The question is at which biaxial strain in the (110) plane the strain normal to the plane of NaMnBi (P4/nmm) reaches -1.1 %, within 0.1 %. Calculations with r2SCAN in GPAW answer it. The available settings are limited to -1.5, -0.75, +0.75 and +1.5 %.

At +0.75 %, the first run gives -0.5 %. The last value was too high. It is known that a crystal that is stretched in a plane usually gets thinner across it. We therefore try +1.5 %. With this setting the result is -1.1 %. This value, -1.1 % at +1.5 %, lies within the tolerance. The search ends here after two runs.